Calculations with PBEsol in VASP were used to find the biaxial strain in the (0001) plane that brings the density of Pb3TeSe2 (P-3m1) to 8.476 g/cm³ within 0.010 g/cm³. Within this data set, the setting takes the values -1.5, -0.75, 0, +0.75 and +1.5 % only.

The initial calculation at -0.75 % yields 8.417 g/cm³.

Because stretching a crystal usually lowers its density and the present value is too low, setting -1.5 % was taken next. It gave 8.477 g/cm³.

The result agrees with the target of 8.476 g/cm³ within the tolerance, so no further runs were made.

Interpolation between the runs places exactly 8.476 g/cm³ at about -1.488 %.